We search for the biaxial strain in the (010) plane at which the minimum direct gap of GaAlAs2 (C222) reaches 0.53 eV within 0.02 eV, computing each run with PBE in VASP. We restrict the calculations to the settings -1.5, 0, +1.5 and +3 %, since the setup admits no others.

At −1.5 %, the first calculation yields 1.02 eV. An extreme setting opens the search, and its result exceeds the target. The remaining candidates therefore all lie on one side. The protocol now runs 0 % and records 0.95 eV. Since the last step helps but does not reach the target, we move on to +1.5 % and find 0.74 eV. A straight line through the last two runs reaches the target at about +3.0 %. The nearest available setting is +3 %, and it gives 0.53 eV. The result meets the target of 0.53 eV within the tolerance, so the search stops here.

We collect every run from the steps above in the following table, in the order of execution.

```
strain (%)  minimum direct gap (eV)
−1.5                           1.02
0                              0.95
1.5                            0.74
3                              0.53
```